Among 12 crystals of the CsCl type, the search is for one with a lattice parameter a of 3.8602 Å within 0.0400 Å, using vdW-DF-cx calculations in SIESTA 5.4.2, one candidate at a time.

Each candidate's mean atomic mass, known beforehand, appears in the table below.

```
candidate,mean atomic mass (u)
TiCo,53.4
TlF,111.7
ZrOs,140.7
LaHg,169.8
FeRu,78.5
BaS,84.7
YHg,144.7
CuAu,130.3
VRu,76.0
TiIn,81.3
MnCo,56.9
BaIn,126.1
```

The choice draws on earlier results for crystals of the CsCl type: those with a higher mean atomic mass mostly show a larger lattice parameter a.

Starting with CuAu, the calculation gives 3.0697 Å. Too low. Next comes LaHg, whose mean atomic mass is higher, at 169.8 u, and its result is 3.8365 Å. That value lies close enough to 3.8602 Å, and this crystal ends the search after two runs.